What biaxial strain in the (001) plane brings Ba2HfTiO6 (P4/mmm) to the wanted density

The task is to find the biaxial strain in the (001) plane at which Ba2HfTiO6 (P4/mmm) has a density of 7.12 g/cm³, to within 0.02 g/cm³. The density is calculated with PBEsol in VASP. We are restricted to runs at 0, +1, +2 and +3 %.

The first run, at 0 %, gives 7.33 g/cm³.

It is known that stretching a crystal usually lowers its density. Since the value so far is too high, this points the search toward +2 %, and that setting gives 7.12 g/cm³.

The search is therefore complete after two runs, with the result within the tolerance.